**Matching a wanted maximum atomic spin moment within crystals that contain palladium**

The target is a maximum atomic spin moment of 3.65 μB, within 0.10 μB. The candidates are 11 crystals that contain palladium. Each is calculated in turn with PBE in the unnamed code. The mean nearest-neighbour distance of every candidate is known from earlier calculations. It is shown below.

```json
[
  {"candidate": "Ni5Pd2", "structure": "Immm", "mean nearest-neighbour distance (Å)": 2.5031},
  {"candidate": "Mn2ZnPd", "structure": "P4/mmm", "mean nearest-neighbour distance (Å)": 2.6639},
  {"candidate": "NiCuAgPd", "structure": "Cm", "mean nearest-neighbour distance (Å)": 2.6391},
  {"candidate": "MnFe2Pd7Pt2", "structure": "Pmm2", "mean nearest-neighbour distance (Å)": 2.7385},
  {"candidate": "Fe4Pd3", "structure": "R-3m", "mean nearest-neighbour distance (Å)": 2.5357},
  {"candidate": "MnCoPdPt", "structure": "Pmmm", "mean nearest-neighbour distance (Å)": 2.6857},
  {"candidate": "NiPd", "structure": "C2/m", "mean nearest-neighbour distance (Å)": 2.5481},
  {"candidate": "TiFe2Pd", "structure": "P4mm", "mean nearest-neighbour distance (Å)": 2.5671},
  {"candidate": "Co10AgPd3", "structure": "Pm", "mean nearest-neighbour distance (Å)": 2.4926},
  {"candidate": "FeCoNiPd", "structure": "P4mm", "mean nearest-neighbour distance (Å)": 2.4789},
  {"candidate": "FePdB2", "structure": "I-4m2", "mean nearest-neighbour distance (Å)": 1.9996}
]
```

Earlier results for crystals that contain palladium show a pattern. Those with a larger mean nearest-neighbour distance mostly have a larger maximum atomic spin moment. This guides the choice.

Fe4Pd3 is calculated first. Its maximum atomic spin moment is 2.87 μB. The value falls short of the target. We pick a larger mean nearest-neighbour distance. Mn2ZnPd has 2.6639 Å and yields 3.64 μB. This matches the target of 3.65 μB. The crystal sought is found after two runs.